Here is the question. At which biaxial strain in the (0001) plane does the density of Zn2SeS (P3m1) reach 4.463 g/cm³, within 0.009 g/cm³? We answer it with SevenNet-0 calculations in SevenNet. There are runs at 0, +1, +2 and +3 %. Those are the only settings we can use.

We start at 0 %. The result is 4.582 g/cm³. The value came out too high. What we know is that stretching a crystal usually lowers its density. So +1 % is the sensible next step. It gives 4.524 g/cm³. Draw a straight line through the last two runs. It hits the target at about +2.1 %. The nearest setting we can use is +2 %, and it gives 4.467 g/cm³. That is close enough to the target. The search took three runs.

Every run described above is in the next table. The rows follow the order of the runs.

| strain (%) | density (g/cm³) |
|---|---|
| 0 | 4.582 |
| 1 | 4.524 |
| 2 | 4.467 |